This search goes through 13 crystals that contain gallium until one reaches a formation energy of −0.98 eV/atom within 0.08 eV/atom. Calculations use PBE in VASP, one candidate at a time.

Previous calculations provide the mean nearest-neighbour distance of every candidate, as listed below.

| candidate | structure | mean nearest-neighbour distance (Å) |
|---|---|---|
| NaGaSe2 | I4/mcm | 2.653 |
| AlGaPN | Pmm2 | 2.084 |
| AlGaIn2Sb3As | Pm | 2.666 |
| Ca2GaCuSe4 | I-42m | 2.571 |
| ScGaN2 | R3m | 2.011 |
| Al3GaO6 | R-3 | 1.882 |
| GaIn3Se5S | P1 | 2.615 |
| Li3AlGa2O6 | P31m | 1.811 |
| GaAuO2 | P6_3/mmc | 2.047 |
| Ga7Sb3AsP3 | R3 | 2.461 |
| GaInSbN | Pmm2 | 2.241 |
| AlGa3Sb2P2 | Amm2 | 2.492 |
| Sc4AlGa3N8 | Pm | 1.990 |

Earlier results for crystals that contain gallium show that those with a larger mean nearest-neighbour distance mostly have a higher formation energy. This guides the choice of the next candidate.

First, NaGaSe2 is calculated, giving a formation energy of −0.84 eV/atom. The result is above the target. We move to a smaller mean nearest-neighbour distance and try Ca2GaCuSe4 (2.571 Å), which gives −1.04 eV/atom. This crystal matches the target of −0.98 eV/atom, and the search ends after two runs.